Target volume per atom for NaBiS2 (I4_1/amd): a search over strain along [110] under uniaxial stress

The question addressed is which strain along [110] under uniaxial stress gives NaBiS2 (I4_1/amd) a volume per atom of 23.37 Å³ to within 0.01 Å³. The answer comes from a series of r2SCAN calculations in VASP. No runs can be made between the listed settings, which are -0.5, 0, +0.5 and +1 %.

The search begins at 0 %, where the calculation gives 23.28 Å³. It is known that stretching a crystal usually gives it more volume. With the value so far too low, the workflow continues on the side this indicates and calculates +0.5 %, which yields 23.33 Å³. The linear estimate from the last two runs is about +0.90 %. Taking the nearest available setting, +1 %, the calculation gives 23.37 Å³. This meets the target within the allowed tolerance, and the search ends with three runs in total.